**Which of the chlorine-doped crystals has the wanted change in volume per atom**

The target is a change in volume per atom of 3.1 %, with a tolerance of 0.3 %. The candidates are 13 chlorine-doped crystals. The change in volume per atom comes from r2SCAN calculations in GPAW, one crystal at a time. The distances to the site's neighbours of the candidates come from earlier calculations. They are as follows.

| candidate | crystal structure | defect | mean distance to neighbours (Å) |
|---|---|---|---|
| ZnCdO2 | R3m | Cl-doped, cell of 28 atoms | 2.527 |
| CsH | CsCl type | Cl-doped, cell of 32 atoms | 3.416 |
| Zr3TiO8 | I-42m | Cl-doped, cell of 24 atoms | 2.585 |
| ScAl2InO6 | P-3m1 | Cl-doped, cell of 40 atoms | 2.243 |
| Cd2HgS3 | I-4m2 | Cl-doped, cell of 30 atoms | 2.787 |
| K2S | antifluorite | Cl-doped, cell of 24 atoms | 3.358 |
| Zn3Se2S | P3m1 | Cl-doped, cell of 24 atoms | 2.582 |
| Zr2Sn2Se3S5 | Cm | Cl-doped, cell of 24 atoms | 2.798 |
| Al2GaF9 | Cmmm | Cl-doped, cell of 24 atoms | 2.184 |
| SiC | wurtzite | Cl-doped, cell of 36 atoms | 2.414 |
| Pb3TeS2 | P-3m1 | Cl-doped, cell of 24 atoms | 3.219 |
| KMo3Se3 | P6_3/m | Cl-doped, cell of 28 atoms | 2.671 |
| Ba3HfTi2O9 | Pmm2 | Cl-doped, cell of 30 atoms | 2.483 |

Within chlorine-doped crystals, the change in volume per atom is mostly smaller where the distance to the site's neighbours is larger. Earlier results show this trend. It guides which candidate comes next.

The search starts with Cl-doped ZnCdO2. The result is 3.7 %.

Too high. Cl-doped KMo3Se3 is chosen next for its larger distance to the site's neighbours of 2.671 Å. The result is -0.3 %.

A linear estimate from the last two results gives a distance to the site's neighbours of about 2.549 Å. The closest remaining candidate is Cl-doped Zn3Se2S, at 2.582 Å. The result is 3.0 %.

This crystal is the match. The search took three runs.